Among 12 crystals of space group R-3m that contain oxygen, one with a maximum zone-centre phonon frequency without LO shift of 1423.26 cm⁻¹ (tolerance 20.00 cm⁻¹) is wanted. Candidates are calculated singly with PBE in VASP 6.6.1.

Earlier calculations give the following values of mean nearest-neighbour distance for the candidates.

| candidate | mean nearest-neighbour distance (Å) |
|---|---|
| Sr2SO | 2.76 |
| ScAgO2 | 2.10 |
| NaLi6BiO6 | 2.03 |
| Sr2TeO | 2.89 |
| NaLuO2 | 2.33 |
| InAg3O2 | 2.14 |
| Sr2SeO | 2.81 |
| K2Sn2O3 | 2.35 |
| NaRuO2 | 2.17 |
| NaCoO2 | 2.05 |
| BaMgC2O6 | 1.54 |
| Li2TaCo3O8 | 1.93 |

In earlier results for crystals of space group R-3m that contain oxygen, the maximum zone-centre phonon frequency without LO shift is mostly lower where the mean nearest-neighbour distance is larger. The search relies on this within these crystals.

First, NaRuO2 is calculated, giving a maximum zone-centre phonon frequency without LO shift of 483.55 cm⁻¹.

That is too low, so a crystal with a smaller mean nearest-neighbour distance comes next: BaMgC2O6, with a mean nearest-neighbour distance of 1.54 Å. It gives 1419.48 cm⁻¹.

This crystal matches the target of 1423.26 cm⁻¹, and the search ends after two runs.